Which biaxial strain in the (0001) plane brings the volume per atom of Al2GaInSe6 (R3) to 23.5 Å³, give or take 0.1 Å³? The calculations below, done with PET-OMat-S in UPET 0.3.1, settle it. Runs were only possible at -1.2, 0, +1.2 and +2.4 %, so the answer is limited to those points.

Starting at +1.2 %, the result is 23.1 Å³. So far the result is too low, and stretching a crystal usually gives it more volume. That points to +2.4 %, and running it gave 23.5 Å³. Close enough: the result is within tolerance, and two runs were needed in total.